Finding the biaxial strain in the (110) plane that gives Rb2SnBr6 (Fm-3m) a chosen band gap

For Rb2SnBr6 (Fm-3m), the band gap depends on the biaxial strain in the (110) plane. The search seeks a band gap of 1.702 eV, within 0.004 eV. The calculations use VASP with r2SCAN. Calculations are available only at -1.5, 0, +1.5 and +3 %.

The search starts at -1.5 %. This gives 1.613 eV. A result that is too low at an extreme setting leaves settings on one side only. The search therefore continued with +1.5 %. This run gave 1.691 eV. The last step went the right way but not far enough. The next run is at +3 %, further on. It gives 1.701 eV. The value is within the tolerance of the target, so the search stopped.